At what share of In replaced by Al does the lattice parameter a of InP (zinc blende) come to 5.85 Å, within 0.02 Å? To find out, we ran PET-OMat-S calculations in UPET at several settings. The settings open to us are 0, 25, 50, 75 and 100 %, and no runs are possible in between.

The first run, at 50 %, gives 5.72 Å.

The value is too low, and one run cannot show which direction helps, so we add a run at 25 %, giving 5.84 Å.

The result is within the tolerance, which completes the search after two runs.